At which thickness of a hydrogen-capped film with (100) faces does the band gap of Si3Sn (Pmn2_1) come to 0.90 eV, within a tolerance of 0.05 eV? Calculations with PBEsol, carried out in GPAW, are used to answer this. Runs were possible at 4, 6, 8.1 and 10.1 Å only, and the discussion below is confined to these settings.

The search begins at 4 Å, where the result is 1.93 eV. The value obtained at the extreme setting used first is too high. This leaves only the settings on one side to be examined, beginning with 6 Å, for which the calculation gives 1.34 eV. The previous step brought the value closer to the target without reaching it. Continuing in the same direction, a run at 8.1 Å yields 1.07 eV. Although the change went the right way, it fell short of the target, so the setting is advanced to 10.1 Å. The result there is 0.91 eV. This lies within the tolerance, and the search therefore ends after four runs.